Tuning the volume per atom of Cu5AuSn2 (Amm2) by biaxial strain in the (001) plane

At which biaxial strain in the (001) plane does the volume per atom of Cu5AuSn2 (Amm2) come to 14.82 Å³, to within 0.01 Å³? This question is addressed through PBEsol calculations carried out in SIESTA. Only the settings -2.25, -1.5, -0.75 and 0 % are open to calculation in the present work.

The initial run was made at 0 % and produced 14.96 Å³. It is established that stretching a crystal usually gives it more volume. Given that the value so far is too high, the next setting to examine is -1.5 %, and its result is 14.82 Å³. This lies within the tolerance of the target, and the search is concluded after two runs.